Among 12 crystals of space group R-3m, we look for a crystal whose volume per atom equals 13.4 Å³ within 0.7 Å³. Each candidate is calculated in turn with PBE in VASP 6.6.1.

The following table gives the mean atomic mass of each candidate, available before the search.

| candidate | mean atomic mass (u) |
|---|---|
| KCrSe2 | 62.26 |
| Li4AgBr5 | 53.52 |
| Zr2Ti3N5 | 39.61 |
| MnO | 35.47 |
| HfTiC2 | 62.59 |
| Cd2AsI | 106.66 |
| Cs2IF | 102.93 |
| NaNbO2 | 36.97 |
| Zn2Au3 | 144.33 |
| CaMg2Ni9 | 51.41 |
| CuW | 123.69 |
| AlIn | 70.90 |

The choice follows a trend from earlier results for crystals of space group R-3m: those with a higher mean atomic mass mostly show a larger volume per atom.

The search begins with Cd2AsI, which yields 27.8 Å³.

To bring the value down, we select CaMg2Ni9, whose mean atomic mass of 51.41 u is lower, and obtain 13.3 Å³.

This crystal meets the requirement, and no further candidates need checking.